Debye temperature among crystals that contain magnesium

The task is to identify which of 10 crystals that contain magnesium has a Debye temperature within 10 K of 186 K, calculating the Debye temperature with PBEsol in VASP 6.6.1 for one candidate at a time. The mean atomic mass of each candidate is known in advance:

| candidate | mean atomic mass (u) |
|---|---|
| Mg4Ag4SbAs3 (P-43m) | 72.9 |
| MgAuSn (half-Heusler) | 113.3 |
| MgCd2Se3 (P3m1) | 81.0 |
| Mg3Zn2Se5 (Immm) | 59.9 |
| MgAu3 (Cu3Au type) | 153.8 |
| MgPt2W (P4/mmm) | 149.6 |
| Mg2Ni3N (R-3m) | 39.8 |
| MgTa2O6 (C2/m) | 53.6 |
| MgBeO2 (P3m1) | 16.3 |
| MgHfO3 (R32) | 50.2 |

Earlier results show a trend for crystals that contain magnesium. Those whose mean atomic mass is higher mostly have a lower Debye temperature, and this guides the selection. First, Mg2Ni3N is calculated. Its Debye temperature is 460 K. To bring the value down, MgPt2W is chosen for its higher mean atomic mass of 149.6 u. It yields 345 K. That is too high, so a crystal with a higher mean atomic mass comes next: MgAu3, with a mean atomic mass of 153.8 u. It gives 183 K. This value matches the target of 186 K within the tolerance, so the search ends with this crystal.